Among 12 crystals of space group I-4m2, I looked for one with a minimum direct gap of 3.986 eV, within 0.100 eV. I calculated the minimum direct gap with AM05 in SIESTA, one candidate at a time. For reference, this table shows the volume per atom of each candidate from earlier calculations.

```
candidate   volume per atom (Å³)
ZnCd2S3                     23.4
Mg4PNCl2                    17.4
ZrHfS4                      23.0
TiSnO4                      13.0
Sc2InN3                     14.8
AlGa2P3                     20.6
NaLiLu2O4                   12.3
ZrHfO4                      14.1
AlGa2As3                    23.3
ZrTiO4                      12.8
B3Sb2As                     16.7
Cd5Te2SeS2                  29.5
```

The choice of candidates follows earlier results for crystals of space group I-4m2: there, those whose volume per atom is larger mostly have a minimum direct gap that is smaller. The search began with ZnCd2S3, which gave a minimum direct gap of 1.474 eV. The value lies below the target, so I went on to NaLiLu2O4, whose volume per atom is smaller (12.3 Å³). It gave 3.988 eV. Since this result is within the tolerance, I stopped here. This is the crystal the search was for.